# Crystals that contain sulfur with a given density

Target: a density of 4.68 g/cm³ (within 0.09 g/cm³) among 12 crystals that contain sulfur. Candidates are calculated one at a time with r2SCAN using VASP. Candidates listed with their known mean atomic mass:

| candidate | mean atomic mass (u) |
|---|---|
| Cd12TeSe2S9 (P31m) | 80.13 |
| TiMoS3 (P2_1/m) | 48.00 |
| Cd5Se2S3 (I-4m2) | 81.62 |
| Sn5Te2S3 (I4/mmm) | 94.49 |
| Mg3WS6 (Fm-3m) | 44.91 |
| MgCd3SeS3 (R3m) | 67.09 |
| Mg3Zn3TeSe3S2 (Pm) | 58.14 |
| HfTiV2S8 (Cmm2) | 48.73 |
| WS3 (P4/ncc) | 70.00 |
| CdAu2SnS4 (I-42m) | 94.16 |
| Mg4CdS5 (R3m) | 36.99 |
| NbMoS3 (P2_1/m) | 57.01 |

The candidates are crystals that contain sulfur. Earlier results for crystals that contain sulfur indicate that a higher mean atomic mass mostly comes with a higher density, and this guides which candidate is tried.

Mg3Zn3TeSe3S2 comes first and gives 3.98 g/cm³. The next candidate, MgCd3SeS3, has a higher mean atomic mass of 67.09 u and gives 4.36 g/cm³. The last two results, joined by a straight line, point to a mean atomic mass of about 74.63 u. Of the remaining crystals, WS3 (70.00 u) is nearest, with 4.62 g/cm³. This matches the target of 4.68 g/cm³ within the tolerance, so the crystal is the one looked for.